Here the goal is a density of 9.903 g/cm³ for Ni2PdPtGe4 (Pm), to within 0.020 g/cm³, by adjusting the biaxial strain in the (001) plane. I did the calculations with MACE-MPA-0 in MACE 0.3.16. For this I'm restricted to runs at -2.4, -1.2, 0, +1.2 and +2.4 %.

First I tried -1.2 %. That gives 9.795 g/cm³.

The current value is too low. I went to -2.4 % because stretching a crystal usually lowers its density, and that run returned 9.891 g/cm³. That is within the tolerance, so I stopped there.